# A target effective hole mass among crystals of space group Cm

This entry looks for an effective hole mass of 1.298 mₑ, to within 0.070 mₑ, among 11 crystals of space group Cm, calculating one candidate at a time with PBEsol in VASP 6.6.1. Known minimum direct gaps of the candidates, taken from earlier calculations:

| candidate | minimum direct gap (eV) |
|---|---|
| Mg3ZnO4 | 2.349 |
| ZrHfPb2Se6 | 1.364 |
| ZnPb4SeS4 | 1.090 |
| Nb2B2SO7 | 1.177 |
| K2BrClO6 | 3.779 |
| Ba3ZrAl2O8 | 2.987 |
| Al2Ga2SbAsP2 | 0.505 |
| Si3PbC4 | 1.549 |
| ScGa2In3N6 | 0.816 |
| Y3AlGa2N6 | 1.908 |
| Y2Sc2AlN5 | 0.821 |

Earlier results for crystals of space group Cm show that those with a larger minimum direct gap mostly have a larger effective hole mass. This guides the choice among the candidates.

A first calculation on Mg3ZnO4 returns 2.153 mₑ. The result lies above the target, so the search moves to a smaller minimum direct gap. Nb2B2SO7, at 1.177 eV, gives 1.274 mₑ. This is the crystal we were looking for, so the search stops here.